We ask at which thickness of a film with (100) faces the electron affinity of InHO2 (Pmn2_1) reaches 4.96 eV, within 0.01 eV. PBE calculations in VASP 6.6.1 answer this. Calculations are available only at 6.7, 10, 13.3 and 16.7 Å.

We start at 16.7 Å. This gives 4.88 eV. The search began at an end of the available settings. That result falls short of the target. The next candidate is 13.3 Å, on the only side left. It yields 4.91 eV. The last step went the right way but not far enough. The next run, at 6.7 Å, gives 5.09 eV. Runs at 6.7 Å and 13.3 Å bracket the target. We try 10 Å, between them, and obtain 4.97 eV. It matches the target of 4.96 eV within the tolerance. No further runs are needed.